Finding the pressure that sets the maximum zone-centre phonon frequency without LO shift of HfO2 (P2_1/c)

The task is to find the pressure at which HfO2 (P2_1/c) has a maximum zone-centre phonon frequency without LO shift of 775 cm⁻¹, within 1 cm⁻¹. Each trial is a PBEsol calculation in VASP. Runs are available at 0, 3, 6 and 9 GPa only, so the answer must be sought among these settings.

At 0 GPa the calculation gives 768 cm⁻¹. With the first run made at a limit of the range and its value too low, settings on only one side are left for consideration. 6 GPa is selected next. The result is 779 cm⁻¹. A straight line through the last two runs reaches the target at about 3.8 GPa. The nearest available setting is 3 GPa, which gives 776 cm⁻¹. This is within the tolerance, so the search stops here.

All of the calculations discussed so far are summarised below, in the order in which they were made.

```
pressure (GPa)  max. phonon at Γ, no LO shift (cm⁻¹)
0                                                768
6                                                779
3                                                776
```